Among 14 crystals of space group Cm, which one has a density of 5.529 g/cm³, within 0.060 g/cm³? We calculate the density one candidate at a time with rigid-ion Morse in LAMMPS. Each candidate's mean atomic mass is already available, as listed here:

```
candidate	mean atomic mass (u)
ZrTi2GeO8	32.30
ZnGeO3	37.20
MgZrO3	32.71
MgZnSi2O6	24.18
MgZn7O8	38.12
Ti3GeO8	28.69
Mg2Zn5O7	34.82
ZrSn3O8	47.95
ZnSnO3	46.42
MgZn2O3	33.84
MgZnSi2GeO8	26.65
ZnNiO2	39.02
ZrSi2Ge4SnO16	33.86
ZnSiO3	28.29
```

Earlier results for crystals of space group Cm show that a higher mean atomic mass mostly goes with a higher density, and we use that to pick the next candidate.

We start with Mg2Zn5O7, and its density comes out as 4.907 g/cm³. We're below the target, so we pick ZnNiO2, whose mean atomic mass of 39.02 u is higher. That gives 5.506 g/cm³. So ZnNiO2 is our answer, at 5.506 g/cm³ against a target of 5.529 g/cm³, found in two runs.